## Selecting from crystals of four elements by Debye temperature

The target is a Debye temperature of 429.48 K, with a tolerance of 20.00 K. We compute candidates from 13 crystals of four elements one after the other, using SG4 in VASP 6.6.1. Earlier calculations give the volume per atom for every candidate, as the following table shows.

\begin{tabular}{lrr}
\hline
candidate & structure & volume per atom (Å³) \\
\hline
MgAlGaO4 & Imma & 9.96 \\
In4GeSb2Te & I-42m & 33.35 \\
InCu2BSe4 & I-4 & 20.09 \\
Ga3CuP2S2 & P-4m2 & 19.10 \\
Ba2ZrTiO6 & Fm-3m & 13.50 \\
Al4GaAs3P2 & I-4m2 & 21.70 \\
Zn2GaAgTe4 & I-42m & 28.77 \\
AlTlAsP & R3m & 24.70 \\
Mg2Al3GaO8 & R-3m & 9.72 \\
Ga2TeSeS & Cc & 26.37 \\
Al4GaAs3N2 & I-4m2 & 17.03 \\
GaHgSbTe & R3m & 31.24 \\
GaHgSbSe & R3m & 28.58 \\
\hline
\end{tabular}

Among crystals of four elements, a larger volume per atom has mostly gone together with a lower Debye temperature in earlier results, and the search makes use of this.

We begin with GaHgSbSe and find 196.80 K. To raise the result, we pick Ga3CuP2S2, whose volume per atom is smaller at 19.10 Å³. The calculation gives 387.92 K. The last two results define a line that meets the target at a volume per atom of roughly 17.04 Å³. We choose Al4GaAs3N2, with 17.03 Å³, and get 443.08 K. This crystal matches the target of 429.48 K, and the search stops after three runs.